Aim: the pressure that brings the lattice parameter c of NbB2 (P6/mmm) to 3.2842 Å, within 0.0020 Å. Method: PBEsol in the unnamed plane-wave code. The set of settings I can compute is fixed to 0, 2, 4 and 6 GPa, and no other setting can be checked.

My first calculation is at 4 GPa, with a result of 3.2708 Å. The last run left the value too low. Given that pressure usually shortens the lattice parameters, the next setting should be 0 GPa. With it I get 3.2875 Å. Between 0 GPa and 4 GPa the target is crossed, so I choose 2 GPa next. The result is 3.2790 Å. I stop here with no setting inside the tolerance. The results for the adjacent settings 0 GPa and 2 GPa lie on either side of 3.2842 Å. Of these, 0 GPa comes closer, at 3.2875 Å. Interpolating linearly between them, I would expect the target at about 0.8 GPa.